In-plane Young's modulus across single layers

We look for a crystal among 12 single layers with an in-plane Young's modulus of 20.2 N/m. A deviation of up to 4.0 N/m is accepted. Each candidate is calculated separately with SevenNet at the SevenNet-l3i5 level.

For each candidate, the mean nearest-neighbour distance is known from earlier calculations. The table lists these values.

| candidate | mean nearest-neighbour distance (Å) |
|---|---|
| MgI2 | 2.951 |
| PbSe | 2.833 |
| SiTe2 | 2.725 |
| Al2BN3 | 1.577 |
| TaSbC2 | 2.100 |
| CoBrCl | 2.503 |
| PtO2 | 2.058 |
| MnI2 | 2.917 |
| PtTe2 | 2.710 |
| MgAl2S4 | 2.274 |
| ZrHfN2Cl2 | 2.346 |
| ZnAl2S4 | 2.271 |

The choice is guided by earlier results for single layers. They show that a larger mean nearest-neighbour distance mostly comes with a lower in-plane Young's modulus.

The first candidate is PbSe. Its in-plane Young's modulus comes out as 38.9 N/m. Too high. We move to a larger mean nearest-neighbour distance and try MgI2 (2.951 Å). The result is 23.3 N/m. This crystal meets the target of 20.2 N/m within the tolerance. We stop here, after two runs.